Target: a mean nearest-neighbour distance of 2.4741 Å for Ga4InSb3P2 (R3m), within 0.0020 Å. Setting: biaxial strain in the (0001) plane. Method: PBEsol in VASP. Calculations are available only at -1.5, -0.75, 0, +0.75 and +1.5 %.

We start at 0 %. This gives 2.4897 Å. Because stretching a crystal usually moves its atoms apart, a result that is too high points to -0.75 %. That setting gives 2.4819 Å.

A straight line through the last two runs reaches the target at about -1.50 %. The nearest available setting is -1.5 %. It gives 2.4741 Å. The result lies within the tolerance. The search ends after three runs.